Which of 12 crystals that contain scandium has a bulk modulus of 117 GPa, within 7 GPa? The bulk modulus is calculated with MACE-MPA-0 in MACE 0.3.16, one candidate at a time.

From previous calculations, the mean nearest-neighbour distances of the candidates are:

```
candidate,mean nearest-neighbour distance (Å)
Sc2GaN3 (P-6m2),2.10
Sc3AlGaN5 (R3m),2.17
ScTaGa2 (Pmmm),2.84
ScInN2 (P4/mmm),2.30
Sc3AlGaN5 (Cm),2.14
Y3Sc2In3O12 (R3),2.15
ScNbBr2N2 (P-6m2),2.20
ScNbO4 (Cmmm),2.03
La6LuSc (Pmm2),3.57
Sc2InN3 (I4/mmm),2.22
ScBSb2 (Cm),2.36
ScAlGa2N4 (R3m),2.12
```

The choice is guided by a trend seen earlier for crystals that contain scandium. Those with a larger mean nearest-neighbour distance mostly show a lower bulk modulus.

1. Candidate 1 is ScInN2. The calculation gives 181 GPa.
2. Above the target. Next is ScTaGa2, with a mean nearest-neighbour distance of 2.84 Å, which is larger. The calculation gives 122 GPa.

This crystal is the one that was looked for, so the search stops here.